In this example we wanted to know at which pressure the density of SrLi2Ta2S7 (I4/mmm) reached 4.98 g/cm³, within 0.04 g/cm³. We answered this with PBE calculations in the unnamed plane-wave code. We restricted ourselves to 0, 2, 4 and 8 GPa, because no calculations could be carried out at any other setting.

At 0 GPa, the first calculation gave 4.56 g/cm³. We were too low at this stage. Since pressure raises the density, we moved to 2 GPa, on the side that should correct this. That run gave 4.81 g/cm³. A straight line through the last two runs reached the target at about 3.4 GPa. The nearest setting available was 4 GPa, which gave 4.98 g/cm³. This was within the tolerance, so the search stopped here.